This search covers 11 crystals of three elements. The goal is a formation energy of −3.01 eV/atom within 0.08 eV/atom, and we calculate candidates one at a time using PBEsol in SIESTA 5.4.2.

Below is the mean atomic mass for all candidates, known before the search starts.

| candidate | structure | mean atomic mass (u) |
|---|---|---|
| MgWN2 | P6_3/mmc | 59 |
| ZrTiN2 | R-3m | 42 |
| ZrHf6C7 | R-3m | 89 |
| TaVW2 | Pmmm | 150 |
| Ti4NbN5 | C2/m | 35 |
| In6SiS | P-6m2 | 94 |
| LaPd2Ge3 | P6/mmm | 95 |
| TiNbO4 | P-42_1m | 34 |
| Ta6As5P | P-62m | 124 |
| CoNiMo2 | Pmmm | 77 |
| Ga4CdAu | Pmn2_1 | 98 |

Past results for crystals of three elements point the way: a higher mean atomic mass has mostly come with a higher formation energy, and the choice follows from that.

The first candidate is MgWN2, and its formation energy comes out as −1.26 eV/atom. The result is too high, so the next mean atomic mass should be lower. TiNbO4 has 34 u. It gives −2.97 eV/atom. That matches the target of −3.01 eV/atom, and the search ends after two runs.